### Locating the strain along [110] under uniaxial stress at which SiGe (zinc blende) attains a given volume per atom

We sought the strain along [110] under uniaxial stress at which the volume per atom of SiGe (zinc blende) reaches 21.963 Å³ to within 0.010 Å³, using PBEsol calculations in CP2K. Runs are available at 0, +0.75, +1.5 and +2.25 % and at no other settings.

The first calculation, at +2.25 %, gave 22.153 Å³. The current result was too high, and given that stretching a crystal usually gives it more volume, the appropriate next setting was +0.75 %. This run returned 21.961 Å³. With this value inside the tolerance, the search was concluded. An interpolation between the runs indicates that 21.963 Å³ itself would be obtained at roughly +0.766 %.